At which thickness of a film with (010) faces does the band gap of PbO2 (Pbcn) reach 0.392 eV, within 0.020 eV? We answer this with r2SCAN calculations in VASP. The available runs cover 5.9, 8.9, 11.9 and 14.8 Å and no other settings.

At 11.9 Å, the first calculation yields 0.463 eV. To find the direction after a result above the target, we run at 5.9 Å and obtain 0.739 eV. Reversing the direction, we try 14.8 Å and get 0.379 eV. The result matches the target of 0.392 eV within the tolerance, and the search stops after three runs.